Finding the biaxial strain in the (001) plane at which LiInO2 (I4_1/amd) reaches a target band gap

Find the biaxial strain in the (001) plane at which LiInO2 (I4_1/amd) has a band gap of 1.799 eV, within 0.007 eV. The runs use PBE+D3 in SIESTA 5.4.2. We may compute the crystal at -3.6, -2.4, -1.2 and 0 % and at no other setting.

A first run at 0 % yields 1.856 eV. An end setting was used first and its value is too high. Only one side is left to search, and -1.2 % comes next, with 1.847 eV.

The last step pointed the right way but stopped short. At -2.4 %, further on, the result is 1.800 eV. This is within the tolerance, and the search stops here, after three runs.